This search covers 11 crystals that contain aluminium. The target is a minimum direct gap of 0.580 eV, within 0.100 eV, calculated with PBE+D3 in GPAW for one candidate at a time. Structural relaxation had been carried out earlier with PBE, not with the method of these calculations. The table below gives the known mean atomic mass of every candidate.

```
candidate    structure  mean atomic mass (u)
AlIn3O6             Cm                 46.74
AlGaIn2N4         P3m1                 47.80
AlH3              R-3c                  7.50
AlIn3N4             Pm                 53.43
Li2Al3AgO6        C2/m                 24.89
AlGaO3              Cm                 28.94
Al5AgSe8         F-43m                 62.47
AlGaSe3           C2/m                 66.72
Al2Ga4Sb3P3      P-4m2                 65.92
Al6SbAs4P           R3                 51.19
AlInCu2S4          I-4                 49.64
```

Within crystals that contain aluminium, earlier data show that crystals with a higher mean atomic mass mostly have a smaller minimum direct gap. This is used to direct the search.

The calculation for Al5AgSe8, the first candidate, gives a minimum direct gap of 0.424 eV.

This is too low, so a crystal with a lower mean atomic mass is taken next: AlIn3N4, whose mean atomic mass is 53.43 u. It gives 0.293 eV.

The result for AlIn3N4 does not follow the rule of thumb and lies further from the target. Factors other than the mean atomic mass must matter, so the search is continued. Since the result is too low, AlGaIn2N4 is chosen next for its lower mean atomic mass of 47.80 u. The result is 0.547 eV.

This lies within the tolerance of the target, and the crystal is the one looked for. The search ends after three runs.